At which strain along [110] under uniaxial stress does the minimum direct gap of BaTiO3 (P4mm) reach 3.52 eV, to within 0.02 eV? We answer this with G0W0@PBE calculations in VASP 6.6.1. Structure relaxation had been done separately, with PBEsol. Keep in mind that runs can be done only at -2.4, -1.2, 0, +1.2 and +2.4 %.

Starting at 0 %, we get 3.66 eV.

This is too high, and one run does not tell us which way to go. A second run at −2.4 % gives 3.74 eV.

Wrong direction, so we switch to the other side and run at +2.4 %, obtaining 3.38 eV.

The target lies between the results at 0 % and +2.4 %, so we try +1.2 %, which lies between them. It gives 3.52 eV.

This meets the target of 3.52 eV within the tolerance, so no further runs are needed. In total the search took four runs.